Which of 12 crystals that contain nitrogen has a band gap of 4.1 eV, within 0.1 eV, was determined by calculating the band gap of the candidates one by one with PBE+D3(BJ) in Quantum ESPRESSO 7.5. The atomic positions and cell parameters had been optimized with PBE before these calculations were performed. The candidates are listed below together with their known mean atomic mass.

| candidate | structure | mean atomic mass (u) |
|---|---|---|
| Ge3N4 | P6_3/m | 39.1 |
| AlGaPN | P3m1 | 35.4 |
| Al2InN3 | Immm | 35.1 |
| KNO3 | R3m | 20.2 |
| AlInB4N6 | Cm | 22.4 |
| In4PN3 | P-43m | 66.5 |
| MgGeN2 | R3m | 31.2 |
| Al2BN3 | Immm | 17.8 |
| ZnSnN2 | R3m | 53.0 |
| ZnSiN2 | Pna2_1 | 30.4 |
| NaNO3 | R3m | 17.0 |
| AlB2N3 | Cmc2_1 | 15.1 |

Candidates were selected with the help of earlier results for crystals that contain nitrogen, which show that a higher mean atomic mass mostly coincides with a smaller band gap. Initially, ZnSnN2 was calculated, and its band gap was found to be 0.0 eV. This result is too low, so a crystal with a lower mean atomic mass was chosen next: AlB2N3, whose mean atomic mass is 15.1 u. It gave 4.1 eV. Since this result lies within the tolerance, the search was concluded with this crystal.